**The volume per atom of Ge5Sn3 (P3m1) as a function of pressure**

Calculations with r2SCAN, run in VASP 6.6.1, were set up to find the pressure at which the volume per atom of Ge5Sn3 (P3m1) reached 27.15 Å³, give or take 0.04 Å³. Only a fixed set of settings was available for the simulations: 0, 0.5, 1 and 2 GPa.

At 0 GPa, the starting point, the result was 27.38 Å³. The value so far was too high. Since pressure lowers the volume per atom, the next run used 1 GPa, which gave 26.92 Å³. A linear estimate from the last two runs put the target near 0.50 GPa, so the run was made at 0.5 GPa, the closest setting available. It gave 27.15 Å³. The value was within the tolerance of the target, which ended the search after three runs.

The table below lists every run described above, in the order in which it was made.

| pressure (GPa) | volume per atom (Å³) |
|---|---|
| 0 | 27.38 |
| 1 | 26.92 |
| 0.5 | 27.15 |